**Finding a crystal with a set minimum direct gap among crystals that contain aluminium**

The question is which of 11 crystals that contain aluminium has a minimum direct gap of 0.34 eV, within 0.08 eV. I answer it by calculating the candidates one after another with AK13 in VASP. Before these calculations, the structures had been relaxed with r2SCAN. The following table lists the known mean atomic mass for each candidate.

| candidate | structure | mean atomic mass (u) |
|---|---|---|
| AlGa2As2P | Imm2 | 57.87 |
| AlGaIn2As4 | R3m | 78.25 |
| Al2CuAgO4 | P-6m2 | 36.17 |
| YScAl2N4 | P2/m | 30.48 |
| CaAl2C2 | P-3m1 | 23.61 |
| AlGa3InSb5 | R3m | 95.98 |
| AlIn2Sb2As | P3m1 | 95.84 |
| Al4Cu4Se7S | Imm2 | 59.19 |
| AlAs | zinc blende | 50.95 |
| AlGa3P4 | P3m1 | 45.01 |
| Al7Sb2As2P3 | R3m | 48.23 |

Earlier results for crystals that contain aluminium indicate that the minimum direct gap tends to be smaller when the mean atomic mass is higher, so I chose candidates with this in mind. The first calculation, for AlGa3P4, gives 2.44 eV. Since the result is too high, I moved to AlGa3InSb5, whose mean atomic mass is higher at 95.98 u. The result is 0.38 eV. With this result, I have found the crystal I was looking for, after two runs.